**Determination of the share of O replaced by S that yields a prescribed density in Ag2O (Pn-3m)**

Calculations with PBEsol in the unnamed plane-wave code are used to find the share of O replaced by S for which Ag2O (Pn-3m) attains a density of 6.8 g/cm³, to within 0.1 g/cm³. The settings considered here are restricted to 0, 25, 50, 75 and 100 %.

The first run, at 100 %, yields 5.4 g/cm³. The first calculation used the setting at one end of the range and gave a value below the target. The search was accordingly restricted to the remaining side, where 50 % yielded 6.4 g/cm³. A straight line through the last two runs reaches the target at about 30 %. The nearest available setting, 25 %, gives 6.8 g/cm³. The result is therefore sufficiently close to the target of 6.8 g/cm³, and no further runs were needed.